**Finding the pressure that gives In6Te7 (P2_1/m) the wanted lattice parameter a**

So here's the problem: for In6Te7 (P2_1/m), what pressure gives a lattice parameter a of 9.8833 Å, to within 0.0200 Å? We'll work it out with PBEsol calculations in VASP. The set of possible runs is limited to 0, 2, 4 and 6 GPa.

Starting at 6 GPa, the result is 9.4911 Å.

The value so far is too low. We know that pressure usually shortens the lattice parameters, so the next setting should lie on the side that corrects this. That points to 4 GPa, which gives 9.6310 Å.

A straight line through the last two results hits the target at roughly 0.4 GPa. The nearest setting to that is 0 GPa, which gives 9.8908 Å.

That meets the target of 9.8833 Å within the tolerance. The search took three runs in total.